To find which of 10 crystals that contain magnesium reaches a density of 5.0 g/cm³ within 0.1 g/cm³, the candidates are calculated in turn with LDA in SIESTA.

The mean atomic mass of each candidate is already known and is listed below.

```json
[
  {"candidate": "Mg2CdPt", "structure": "P6_3/mmc", "mean atomic mass (u)": 89.0},
  {"candidate": "Mg3P2", "structure": "Pn-3m", "mean atomic mass (u)": 27.0},
  {"candidate": "Na2Mg5Sn3", "structure": "I4/mmm", "mean atomic mass (u)": 52.4},
  {"candidate": "Mg3ZnO4", "structure": "Cm", "mean atomic mass (u)": 25.3},
  {"candidate": "Mg4AsCl5", "structure": "P-62m", "mean atomic mass (u)": 34.9},
  {"candidate": "MgHfF6", "structure": "R-3", "mean atomic mass (u)": 39.6},
  {"candidate": "MgZnO2", "structure": "P3m1", "mean atomic mass (u)": 30.4},
  {"candidate": "Mg3Sb2", "structure": "P-3m1", "mean atomic mass (u)": 63.3},
  {"candidate": "Mg2CdHg2S5", "structure": "I-4m2", "mean atomic mass (u)": 72.2},
  {"candidate": "MgAl", "structure": "P2/m", "mean atomic mass (u)": 25.6}
]
```

Earlier results for crystals that contain magnesium show that those with a higher mean atomic mass mostly have a higher density. The next candidate is chosen with this in mind.

For the first candidate, MgAl, the calculation gives 2.3 g/cm³.

Since the value is too low, a candidate with a higher mean atomic mass is chosen next. This is Mg3Sb2, whose mean atomic mass is 63.3 u, and its result is 4.1 g/cm³.

The last two results, joined by a straight line, meet the target at a mean atomic mass of about 82.2 u. Of the remaining crystals, Mg2CdPt (89.0 u) is closest. It gives 8.0 g/cm³.

By a straight line through the two latest results, the target lies near a mean atomic mass of 69.2 u. So next is Mg2CdHg2S5, at 72.2 u: 5.0 g/cm³.

The search is complete after four runs, because this crystal matches the target within the tolerance.